**The lattice parameter a of Pt3Sn (Cu3Au type) as a function of pressure**

The aim is the pressure that brings the lattice parameter a of Pt3Sn (Cu3Au type) to 3.9673 Å within 0.0050 Å. The calculations use PET-OMAD-S in UPET. Calculations are available only at 0, 2, 4 and 8 GPa.

The first run, at 2 GPa, gives 3.9909 Å. The value so far is too high. Since pressure usually shortens the lattice parameters, the next run used 8 GPa, which gave 3.9543 Å.

Drawing a straight line through the last two results gives about 5.9 GPa for the target. At 4 GPa, the nearest setting available, the result is 3.9784 Å. Neither 4 GPa nor 8 GPa reaches 3.9673 Å within the tolerance, although the two neighbouring settings bracket it. A linear fit through both results gives about 5.8 GPa. The best available setting is 4 GPa, with 3.9784 Å.